Aim: find the share of Lu replaced by Sc at which LuMg (CsCl type) has a volume per atom of 21.7 Å³, within 0.1 Å³, using LDA in GPAW. We can run at 0, 33.3, 66.7 and 100 % only.

A first run at 33.3 % yields 23.0 Å³.

That is too high, and one run does not show which way to go, so a second run follows at 66.7 %: 22.3 Å³.

Drawing a straight line through the last two results puts the target near 95 %. The closest available setting is 100 %, which gives 21.7 Å³.

This is within tolerance of the target, so the search ends.